For Cu (fcc), the question is which biaxial strain in the (001) plane gives a mean nearest-neighbour distance of 2.50 Å within 0.01 Å. Each run is a PBEsol calculation in Quantum ESPRESSO. The entries for this crystal cover -2.25, -1.5, -0.75 and 0 % and no other settings.

The search begins at 0 % with a result of 2.52 Å.

The last result is too high. As stretching a crystal usually moves its atoms apart, the next candidate is −1.5 %, whose run gives 2.48 Å.

A straight line through the last two runs reaches the target at about −0.75 %. The nearest available setting, −0.75 %, gives 2.50 Å.

The result meets the target of 2.50 Å within the tolerance. The search is complete.